**Tuning the volume per atom of CaSe (rock salt) through the strain along [110] under uniaxial stress**

Which strain along [110] under uniaxial stress brings the volume per atom of CaSe (rock salt) to 26.110 Å³, within 0.020 Å³? SCAN calculations in VASP 6.6.1 give the answer. Runs are possible only at -0.75, 0, +0.75 and +1.5 %.

The search starts at 0 %, which gives 26.007 Å³.

The value so far is too low. Since stretching a crystal usually gives it more volume, the next run uses +0.75 %, which gives 26.100 Å³. That is close enough to the target of 26.110 Å³, and the search stops after two runs.